# The biaxial strain in the (001) plane at which NbPbO3 (cubic perovskite) reaches a given mean nearest-neighbour distance

At what biaxial strain in the (001) plane does the mean nearest-neighbour distance of NbPbO3 (cubic perovskite) come to 2.168 Å, within 0.003 Å? This is answered by calculations with PBEsol, carried out in Quantum ESPRESSO. The data set contains runs for -3.6, -2.4, -1.2 and 0 %, and for no other settings.

At 0 %, the first calculation gives 2.187 Å. The current value is too high, and stretching a crystal usually moves its atoms apart. The search therefore moves to −1.2 %, which gives 2.169 Å. This meets the target of 2.168 Å within the tolerance. The search took two runs in total.